### Finding a crystal with a target elastic constant C13 among crystals of space group P3m1

Among 12 crystals of space group P3m1, we want one with an elastic constant C13 of 76 GPa, give or take 4 GPa. The calculations use PET-OMAD-S in UPET 0.3.1 and treat one candidate per run. The table below lists the volume per atom of every candidate, as known from earlier calculations.

```
candidate    volume per atom (Å³)
Cd3HgTeSe3                  29.74
GaIn2SbAs2                  28.42
HfTi2TaN4                   10.10
Ga5InAs5N                   21.63
AlIn2SbP2                   26.26
Zn5CdTe3S3                  24.33
Zr2HfCN2                    11.96
TaWPC                       15.77
AgAuI2                      33.03
Ga2In4As3P3                 25.00
HfTa2Si3C6                  12.47
CuAgAuSn                    19.06
```

To choose the next candidate, the workflow relies on earlier results for crystals of space group P3m1: in these, a larger volume per atom mostly comes with a lower elastic constant C13.

First up is HfTi2TaN4, with a result of 142 GPa. Too high, so we choose a larger volume per atom. The next candidate is CuAgAuSn (19.06 Å³), which gives 78 GPa. Since this matches 76 GPa within the tolerance, the search ends with this crystal.